## Finding the biaxial strain in the (0001) plane that gives VMo3N4 (P-3m1) a chosen density

Our question: at what biaxial strain in the (0001) plane does the density of VMo3N4 (P-3m1) reach 8.509 g/cm³, within 0.020 g/cm³? We answer it with PET-OMat-S calculations in UPET. Our choice is limited to -1, 0, +1 and +2 %. Any other setting is outside what we can compute.

Our starting point is 0 %. There the value is 8.394 g/cm³.

We are too low at the moment. Recall that stretching a crystal usually lowers its density. This points us to -1 %, which gives 8.518 g/cm³. The result lies within the tolerance. The search is over after two runs.